Calculations with r2SCAN+rVV10 in VASP, carried out for one candidate at a time, are used to find which of 15 crystals that contain tin has a longitudinal speed of sound of 7.202 km/s within 0.200 km/s. From earlier calculations, the candidates have the following values of volume per atom.

| candidate | structure | volume per atom (Å³) |
|---|---|---|
| GeSnN2 | R-3m | 12.83 |
| MgSnSe2 | P4/mmm | 23.91 |
| Zr3SnO8 | R-3 | 11.52 |
| SnSe | rock salt | 26.69 |
| SnO2 | Pa-3 | 11.04 |
| Mg2Sn | antifluorite | 25.65 |
| SiGeSn2 | P-4m2 | 27.79 |
| ZrSn3O8 | R-3 | 11.22 |
| Si7Sn | I-42m | 21.56 |
| SnS2 | Fd-3m | 23.10 |
| SnC | zinc blende | 16.00 |
| SnS | Pnma | 24.66 |
| SnS | NiAs type | 24.43 |
| SnS2 | I-42d | 26.91 |
| ZrSnO4 | P2_1/c | 11.38 |

Earlier calculations on crystals that contain tin indicate that volume per atom and longitudinal speed of sound mostly move in opposite directions: a larger volume per atom usually accompanies a lower longitudinal speed of sound. The candidates are chosen accordingly.

The initial calculation, for MgSnSe2, yields 4.534 km/s. A result below the target calls for a crystal with a smaller volume per atom. The next candidate, GeSnN2 (12.83 Å³), gives 6.178 km/s. This is too low, so a crystal with a smaller volume per atom is taken next: SnO2, whose volume per atom is 11.04 Å³. It gives 7.254 km/s. This crystal is therefore the one sought, and the search ends.